To find the shear strain between [1-100] and [11-20] at which AlN (wurtzite) had a phonon-limited hole mobility at 300 K of 71.01 cm²/(V s), within 0.60 cm²/(V s), a series of r2SCAN calculations was run in VASP. For the mobility, the bands were fitted to HSE06 in VASP, and the electron–phonon couplings come from a GGA in Quantum ESPRESSO. Runs could be performed only at 0, +1.5, +3 and +4.5 %.

At 0 %, the first run gave 72.48 cm²/(V s). At the outermost setting the value was too high. This left the settings on one side only, and of these +1.5 % was taken next. It gave 71.04 cm²/(V s). With 71.04 cm²/(V s) at +1.5 %, the target was met, after two runs.